Tuning the volume per atom of Sb3N5 (Cmcm) by strain along [001] under uniaxial stress

The question is: what strain along [001] under uniaxial stress brings the volume per atom of Sb3N5 (Cmcm) to 14.199 Å³, to within 0.010 Å³? The calculations use PET-OMat-S in UPET. For this question, the set of allowed settings is fixed: -1.2, 0, +1.2 and +2.4 %.

The first setting tried is 0 %, which gives 14.112 Å³. At this point the result is too low. It is known that stretching a crystal usually gives it more volume. Applying this, the next setting is +2.4 %, and the run gives 14.277 Å³. The linear estimate from the last two runs is about +1.3 %. At +1.2 %, the nearest available setting, the result is 14.201 Å³. No further runs are needed, because this value is within the tolerance. In total, the search took three runs.